# Target transverse strain of Hf3Nb4C3N4 (Cm) and the corresponding strain along [010] under uniaxial stress

The question is at which strain along [010] under uniaxial stress the transverse strain of Hf3Nb4C3N4 (Cm) comes to 0.16 %, within 0.03 %. It was answered by calculations with SevenNet-l3i5 using SevenNet. Calculations can be performed only at the following settings: -1, -0.5, +0.5 and +1 %.

Initially, a value of −0.15 % was obtained at +0.5 %. Because a crystal that is stretched in one direction usually shrinks across it, a value that is too low indicates on which side the next setting should lie. Accordingly, −0.5 % was tried, with a result of 0.16 %. At −0.5 %, the result of 0.16 % satisfies the target of 0.16 %, so that two runs sufficed.